Search over biaxial strain in the (100) plane for a target in-plane stress of Sr2Ca2As2O (Cmm2)

The aim was to find the biaxial strain in the (100) plane at which the in-plane stress of Sr2Ca2As2O (Cmm2) reached 1.1 GPa, within 0.2 GPa. Each run was a PBEsol calculation in VASP. No runs were possible at settings other than -2, -1, +1 and +2 %.

The first run, at +2 %, gave 2.1 GPa. At this point the result was too high. It is known that more stretching needs more tensile stress, so the search moved to −1 %. This gave −1.2 GPa. From the last two runs, a linear estimate placed the target near +1.1 %. The closest setting that could be used was +1 %, where the value was 1.1 GPa. The result matched the target of 1.1 GPa within the tolerance, and no further runs were made.